## Choosing the strain along [0001] under uniaxial stress for a target lattice thermal conductivity at 300 K in ZnS (wurtzite)

The task is to find the strain along [0001] under uniaxial stress at which the lattice thermal conductivity at 300 K of ZnS (wurtzite) reaches 41.00 W/(m K), within 0.07 W/(m K). We answer this with PBEsol calculations in VASP 6.6.1. The available settings are -3, -2, -1 and 0 %. Nothing in between can be computed.

At 0 %, our first calculation gives 41.27 W/(m K). The first run, at the outermost setting, gave a value that is too high. With that, the search can only move in one direction. Next comes −1 %, with a result of 41.26 W/(m K). We moved in the right direction but are not there yet. The next run, further on at −2 %, gives 40.99 W/(m K). That is close enough to 41.00 W/(m K), and the search ends after three runs.

The table below lists every run described above, in the order in which it was made.

```
strain (%)  lattice thermal conductivity at 300 K (W/(m K))
0                                                     41.27
−1                                                    41.26
−2                                                    40.99
```